Tuning the in-plane stress of SrVO3 (cubic perovskite) by biaxial strain in the (001) plane

Target: in-plane stress of SrVO3 (cubic perovskite) equal to 3.498 GPa, within 0.300 GPa. The biaxial strain in the (001) plane needed is found from r2SCAN calculations in VASP 6.6.1. Runs are possible only at the following settings: -1, -0.5, +0.5 and +1 %.

The first run is made at +0.5 %. Result: 1.602 GPa.

Result so far: too low. It is known that more stretching needs more tensile stress. Accordingly, +1 % was run next and gave 3.319 GPa. Result accepted: +1 % gives 3.319 GPa, after two runs in all.